# Searching crystals that contain molybdenum for a given mean nearest-neighbour distance

The question addressed here is which of 11 crystals that contain molybdenum reaches a mean nearest-neighbour distance of 1.91 Å, allowing a deviation of 0.02 Å. Candidates were calculated singly with PBEsol in VASP. For every candidate, the mean atomic mass is known beforehand and given below.

```
candidate	structure	mean atomic mass (u)
Sr2FeMoO6	Fm-3m	42.3
NbW4MoSi8Ge4	Amm2	80.0
NbMo2	P4/mmm	94.9
CrMoN2	P-3m1	44.0
Cr5Mo3	P4/mmm	68.5
HfMoN2	Pmmn	75.6
Ru5Mo	P-3m1	100.2
La2MoO6	P-31m	52.2
Ca2ZnMoO6	I4/m	33.7
Mo2Si3C5	P3m1	33.6
W2Mo4Si3	C2	92.9
```

Earlier results for crystals that contain molybdenum show that those with a higher mean atomic mass mostly have a larger mean nearest-neighbour distance. This tendency guides the choice of the next candidate.

1. A first calculation on NbMo2 yields 2.74 Å.
2. The next candidate is Mo2Si3C5, selected for its lower mean atomic mass of 33.6 u, since the previous value was too high. Its result is 1.91 Å.

This crystal meets the target within the tolerance and is the one sought.